## Matching a set change in volume per atom within point defects in crystals that contain zirconium

Among 12 point defects in crystals that contain zirconium, the search looks for a change in volume per atom of 0.852 %, within 0.200 %. Each candidate receives its own calculation with r2SCAN+D3(BJ) in VASP.

Each candidate already has a calculated distance to the site's neighbours from earlier work, listed here:

```
candidate    crystal structure                      defect  mean distance to neighbours (Å)
Zr2Hf3Te5S5               P3m1                    16.7% Sc                             2.55
ZrHfTeSe3                 P3m1  As-doped, cell of 24 atoms                             2.65
ZrTiSe4                   P2/m                      25% Bi                             3.00
Zr2Pt3Se7S3               P3m1                    14.3% As                             2.47
Zr2HfSe6                 P-31m  Sn-doped, cell of 27 atoms                             2.71
ZrPt2Se6                 P-3m1   V-doped, cell of 36 atoms                             2.59
ZrNCl                     R-3m   S-doped, cell of 24 atoms                             2.85
ZrSnSeS3                  P3m1  Cl-doped, cell of 24 atoms                             2.76
ZrHfSeS3                  P3m1  Te-doped, cell of 24 atoms                             2.87
ZrTiSeS3                  P3m1   I-doped, cell of 24 atoms                             2.84
ZrSnSe2S2                 P3m1                    12.5% Cl                             2.70
ZrHf2S6                  P-3m1  As-doped, cell of 36 atoms                             2.69
```

Among point defects in crystals that contain zirconium, a larger distance to the site's neighbours mostly goes with a larger change in volume per atom, according to earlier results. The search uses this to choose candidates. The search starts with ZrTiSe4 with 25% Bi, whose change in volume per atom comes out at 5.272 %. Since the value lies above the target, the search picks Sn-doped Zr2HfSe6, whose distance to the site's neighbours of 2.71 Å is smaller. It gives 0.743 %. This matches the target of 0.852 %, and the search ends after two runs.